## Which of the crystals of space group R-3m has the maximum zone-centre phonon frequency without LO shift we want

Among 9 crystals of space group R-3m, is there one whose maximum zone-centre phonon frequency without LO shift comes to 310 cm⁻¹, within 40 cm⁻¹? The maximum zone-centre phonon frequency without LO shift of each candidate is worked out in turn, using PBEsol in CP2K 2026.2. Previous calculations supply the mean nearest-neighbour distance of all the candidates, gathered in the table below.

\begin{tabular}{lr}
\hline
candidate & mean nearest-neighbour distance (Å) \\
\hline
LaTlSe2 & 3.09 \\
BaCdCl2F2 & 2.49 \\
ScInN2 & 2.27 \\
RbN3 & 1.65 \\
SrP2C & 2.01 \\
KCoO2 & 2.11 \\
CrAgO2 & 2.01 \\
InCuO2 & 1.93 \\
CaGeS2 & 2.76 \\
\hline
\end{tabular}

Among crystals of space group R-3m, a larger mean nearest-neighbour distance has usually gone together with a lower maximum zone-centre phonon frequency without LO shift. That pattern steers the search.

Beginning with SrP2C, we obtain a maximum zone-centre phonon frequency without LO shift of 1273 cm⁻¹. Too high, so we turn to a larger mean nearest-neighbour distance, choosing CaGeS2 (2.76 Å), which gives 259 cm⁻¹. Too low, so we turn to a smaller mean nearest-neighbour distance, choosing BaCdCl2F2 (2.49 Å), which gives 320 cm⁻¹. This is the crystal being sought, so the search ends here.